I looked for the strain along [100] under uniaxial stress that brings the volume per atom of ScAlIn2O6 (Cm) to 11.915 Å³, within 0.006 Å³, using PET-OMat-S+D3(BJ) in UPET 0.3.1. Runs are limited to -3, -2, -1 and 0 %, and no other settings are available.

I started at 0 % and got 11.963 Å³. The current value is too high, and stretching a crystal usually gives it more volume. That makes -2 % the sensible next step. It gave 11.898 Å³. With the target bracketed by -2 % and 0 %, the next setting is -1 %, between them. That gives 11.930 Å³. The target of 11.915 Å³ falls between the results for -2 % and -1 %, two neighbouring settings, yet neither one is close enough. -1 % comes nearest at 11.930 Å³. Interpolating linearly between them puts the target at roughly -1.5 %.